# Searching among crystals of four elements for a target density

The question here is which of 10 crystals of four elements has a density of 6.18 g/cm³, within 0.20 g/cm³. The density is calculated for one candidate at a time with PET-OMAD-S in UPET 0.3.1.

Each candidate's mean atomic mass is known in advance, as the following table shows.

```
candidate   structure  mean atomic mass (u)
Zn6P3I2Br        P31m                    68
NaLiSn4As4       P2/m                    80
Al2In2As3P        R3m                    67
Nb2V2WC5         R-3m                    53
Sc2AlInN4        C2/m                    36
Hg4TeSeS2        Pmmm                   134
GePbSeS        Pmc2_1                    98
LiCSN             R3m                    16
Ta3Nb3GaPt         R3                   136
LiIn2CuS4         I-4                    54
```

Among crystals of four elements, a higher mean atomic mass has mostly gone with a higher density in earlier results, and the choice of candidates follows this. First, Hg4TeSeS2 is calculated, giving a density of 9.80 g/cm³. With the value too high, GePbSeS follows, having a lower mean atomic mass of 98 u. It gives 6.88 g/cm³. A straight line through the last two results puts the target at a mean atomic mass of about 89 u. Of the candidates left, NaLiSn4As4 comes nearest at 80 u, and it gives 5.51 g/cm³. After three runs, the search ends without a match. Going by the results so far and the rule that guided the search, the wanted crystal should have a mean atomic mass between 80 u and 98 u, yet none of the untried candidates falls in that range. The closest result was that of NaLiSn4As4, with 5.51 g/cm³.